Question: at which strain along [0001] under uniaxial stress does the transverse strain of SiGeSn (P3m1) reach 0.476 %, within 0.040 %? Calculations with optB88-vdW in VASP are used to find out. Calculations are limited to -2.4, -1.2, +1.2 and +2.4 %.

Starting at +1.2 %, the calculation gives -0.213 %. So far the value is too low. Known from physics: a crystal that is stretched in one direction usually shrinks across it. Next run uses -1.2 % and gives 0.230 %. Drawing a straight line through the two latest results points to roughly -2.5 %. At -2.4 %, the nearest setting, the value is 0.486 %. That is within the tolerance of the target, so the search stops here.